### The surface energy of films that contain platinum and the search for a target value

For 13 films that contain platinum, a surface energy of 1.68 J/m² is sought, within 0.05 J/m². One candidate at a time is calculated, using MEAM in LAMMPS.

The mean nearest-neighbour distance of each candidate is known from earlier calculations. The values are listed below.

| candidate | crystal structure | film | mean nearest-neighbour distance (Å) |
|---|---|---|---|
| NiPt(100) | C2/m | 4.4 Å | 2.559 |
| VPt3(100) | I4/mmm | 7.7 Å | 2.672 |
| Al2Pt(110) | antifluorite | 16.8 Å | 2.567 |
| Pt2Mo(001) | Immm | 12.5 Å | 2.706 |
| FePt3(111) | Cu3Au type | 8.9 Å | 2.696 |
| Cu3Pt(110) | Pmmm | 4.3 Å | 2.508 |
| Ni3Pt(111) | Cu3Au type | 6.3 Å | 2.530 |
| CuPt(110) | P4mm | 7.7 Å | 2.568 |
| Ni5Pt(100) | C2/m | 18.4 Å | 2.493 |
| CoPt(110) | P4/mmm | 5.6 Å | 2.615 |
| Cu5Pt(100) | C2/m | 10.5 Å | 2.543 |
| AlPt3(111) | Cu3Au type | 8.9 Å | 2.696 |
| TiPt3(111) | Cu3Au type | 13.5 Å | 2.775 |

For films that contain platinum, earlier results indicate that mean nearest-neighbour distance and surface energy mostly rise together. The candidates are chosen with this in mind.

1. First, Ni5Pt(100) is calculated. The result is 1.50 J/m².
2. Too low a value is found. Next comes Cu3Pt(110), whose mean nearest-neighbour distance is larger, at 2.508 Å. The result is 1.41 J/m².
3. The result for Cu3Pt(110) does not follow the rule of thumb. It is further from the target. More than the mean nearest-neighbour distance must matter. The search continues. To raise the result, a crystal with a larger mean nearest-neighbour distance is required, and NiPt(100), with 2.559 Å, is selected. It gives 1.71 J/m².

The crystal sought has therefore been found.